# Finding the right thickness of a film with (11-20) faces for a chosen minimum direct gap in MgZnCdO3 (P3m1)

At which thickness of a film with (11-20) faces does the minimum direct gap of MgZnCdO3 (P3m1) reach 1.016 eV, within 0.020 eV? Calculations with PBE in Quantum ESPRESSO can answer this. Runs were possible at a fixed set of settings only. These were 4.7, 6.3, 7.9 and 9.4 Å.

We start at 4.7 Å. The result is 1.159 eV.

The first run sat at one end of the range of settings, and its value was too high. That leaves only settings on one side. The next run uses 6.3 Å. It gives 1.003 eV.

The value is within the tolerance. No further runs are needed.